It is to be determined at which pressure the minimum direct gap of LiMgAs (half-Heusler) is 2.49 eV, with a tolerance of 0.07 eV. PBEsol calculations in Elk are used for this. Only the settings 0, 5, 10 and 20 GPa are available for the runs.

A first run was made at 0 GPa, giving 1.63 eV. As the value from the first run, made at the edge of the available settings, was too low, only settings on one side are left to be considered. The run with 5 GPa gives 2.08 eV. Drawing a straight line through the last two results gives about 9.6 GPa for the target. At 10 GPa, the nearest setting available, 2.45 eV was found. The target is met at 10 GPa, with 2.45 eV. In total, three runs were made.